### Adjustment of pressure to reach a target lattice parameter c in TiSO5 (Pnma)

The search concerns TiSO5 (Pnma) and asks which pressure brings its lattice parameter c to 6.51 Å, within 0.01 Å. The answer is obtained from PBEsol calculations in VASP 6.6.1. Calculations are available only at 0, 1.5, 3, 4.5 and 6 GPa.

Starting at 0 GPa, the calculation gives 6.59 Å. Pressure usually shortens the lattice parameters, as is known. As the value so far is too high, the search continues with 1.5 GPa, which produces 6.55 Å.

A linear estimate from the last two runs places the target at about 3.0 GPa. The run is made at 3 GPa, the nearest available setting, and gives 6.51 Å. The run at 3 GPa, giving 6.51 Å, satisfies the target. The search is complete after three runs.